Which of 11 crystals of space group Imm2 has a maximum zone-centre phonon frequency without LO shift of 774.12 cm⁻¹, within 20.00 cm⁻¹? To answer this, we calculated the maximum zone-centre phonon frequency without LO shift of the candidates one at a time, with SevenNet-0 in SevenNet.

The following table lists the candidates together with their mean atomic mass, known in advance.

<table>
<tr><th>candidate</th><th>mean atomic mass (u)</th></tr>
<tr><td>HfTiNbN3</td><td>60.2</td></tr>
<tr><td>SiSn</td><td>73.4</td></tr>
<tr><td>NaLaSn2O6</td><td>49.5</td></tr>
<tr><td>CaMgTi2O6</td><td>25.6</td></tr>
<tr><td>Ga3SbAsP</td><td>72.8</td></tr>
<tr><td>ScAu7Pt</td><td>179.9</td></tr>
<tr><td>Al2B3Sb5</td><td>69.5</td></tr>
<tr><td>Co3Pd</td><td>70.8</td></tr>
<tr><td>ZrHfNbN3</td><td>67.4</td></tr>
<tr><td>Hf2Ti2NbN5</td><td>61.6</td></tr>
<tr><td>VMo3Si4Ge4</td><td>61.8</td></tr>
</table>

Within crystals of space group Imm2, earlier results show the mean atomic mass and the maximum zone-centre phonon frequency without LO shift moving in opposite directions for the most part, with a higher mean atomic mass mostly meaning a lower maximum zone-centre phonon frequency without LO shift, and this informed the order of the search.

The search opened with SiSn, which gave 429.14 cm⁻¹.

The result was too low. We therefore chose a candidate with a lower mean atomic mass, CaMgTi2O6 with 25.6 u, and obtained 770.18 cm⁻¹.

This brought the search to an end after two runs: CaMgTi2O6 gives 770.18 cm⁻¹, as close to 774.12 cm⁻¹ as required.